At which thickness of a film with (100) faces does the mean nearest-neighbour distance of Mg4NiO5 (C2/m) reach 1.9831 Å, within 0.0050 Å? Calculations with SevenNet-l3i5+D3(BJ) in SevenNet 0.13.0 answer this. Only the values 4.3, 8.6, 12.8 and 17.1 Å can be sampled in the calculations.

We start at 17.1 Å. The result is 2.0305 Å. Run one used the outermost setting, and the value came out too high. The remaining settings are all on one side. The search moved to 12.8 Å. This run gave 2.0110 Å. The step went the right way. Going further, to 8.6 Å, gives 1.9848 Å. This result lies close enough to the target of 1.9831 Å. The search stops after three runs.